Picking one of the crystals of two elements by its mean nearest-neighbour distance

Goal: find which of 12 crystals of two elements has a mean nearest-neighbour distance of 2.7296 Å, within 0.0300 Å. We calculate the mean nearest-neighbour distance one candidate at a time with SevenNet-0 in SevenNet.

We already have the mean atomic mass of each candidate, listed here:

```
candidate   structure  mean atomic mass (u)
ScIn3      Cu3Au type                 97.35
Al9Ir2         P2_1/c                 57.03
KH          rock salt                 20.05
NiCu2            Immm                 61.93
NbN         NiAs type                 53.46
Co5W             Amm2                 79.75
NbN             P-62m                 53.46
Mg3Sb2          Pn-3m                 63.29
ZrIr        CsCl type                141.72
SiO2             P2_1                 20.03
FePt          WC type                125.46
Zr2Ni          I4/mcm                 80.38
```

For crystals of two elements, earlier results link a higher mean atomic mass to a larger mean nearest-neighbour distance in most cases. That guides which candidate comes next. Starting candidate NbN (NiAs type). Result: 2.2248 Å. That is too low, so we move to a crystal with a higher mean atomic mass: ScIn3, at 97.35 u. It gives 3.2109 Å. The linear estimate from the last two results points to a mean atomic mass near 75.93 u. The closest remaining candidate is Co5W, at 79.75 u. Result: 2.4741 Å. Linear estimate: a mean atomic mass of about 85.85 u. Nearest remaining candidate: Zr2Ni (80.38 u). Result: 2.7243 Å. That settles it. This crystal is the one sought, found after four runs.